I need the biaxial strain in the (0001) plane at which HfTi2CN2 (P3m1) has a mean nearest-neighbour distance of 2.164 Å, with a tolerance of 0.002 Å. To find it I ran PBEsol calculations in ABINIT at several settings. The settings open to me are -1.2, 0, +1.2 and +2.4 %. Nothing in between can be run.

Starting point: 0 %, with a result of 2.152 Å. It is known that stretching a crystal usually moves its atoms apart. The value I have is too low, so I stepped to +1.2 % on the appropriate side and obtained 2.165 Å. That meets the target within tolerance. I ended the search after two runs.